### Adjusting strain along [100] under uniaxial stress to obtain a given effective hole mass for Si3GeC2 (Cmc2_1)

At which strain along [100] under uniaxial stress does the effective hole mass of Si3GeC2 (Cmc2_1) reach 0.654 mₑ, within 0.005 mₑ? Calculations with SCAN+rVV10 in VASP are used to answer this. Relaxation of the crystal structures had been carried out with HSE06 before the present calculations. Calculations are available at -0.5, 0, +0.5 and +1 % and at no other settings.

We begin at 0 %, where the calculation yields 0.554 mₑ. Because one result cannot indicate the direction, and this one lies below the target, a second point at +1 % is calculated. It comes out at 0.657 mₑ.

The target of 0.654 mₑ is thereby met within the tolerance, after two runs in all. An interpolation between the runs places the exact value of 0.654 mₑ at about +0.971 %.